Share of Te replaced by Se required for a target entropy at 298 K in CdTe (zinc blende)

The question was at which share of Te replaced by Se the entropy at 298 K of CdTe (zinc blende) reached 45.39 J/(K·mol of atoms), within 0.20 J/(K·mol of atoms). It was answered with PBEsol calculations in VASP. Runs were available for 0, 25, 50, 75 and 100 %, and only for these.

The search began at 0 %, which gave 47.44 J/(K·mol of atoms). With the first run at the end of the range and its value too high, only one direction was left to search. The run at 25 % followed and returned 46.45 J/(K·mol of atoms). The straight line through the last two points crossed the target at about 52 %. At 50 %, the nearest setting, the result was 45.43 J/(K·mol of atoms). This lay close enough to 45.39 J/(K·mol of atoms), and the search was ended after three runs.